# Finding the pressure at which CdO (rock salt) reaches a chosen mean nearest-neighbour distance

Here the aim is to adjust the pressure until the mean nearest-neighbour distance of CdO (rock salt) comes within 0.0030 Å of 2.3385 Å. Each run is a calculation with TPSS in VASP 6.6.1. The calculations can be carried out only at the following settings: 0, 3, 6 and 12 GPa.

At 0 GPa, the calculated value is 2.3714 Å.

The current value is too high. From physics we expect the following: pressure usually brings the atoms closer together. Following this, we continue with 6 GPa and obtain 2.3405 Å.

This is within the tolerance of the target, so the search ends here after two runs.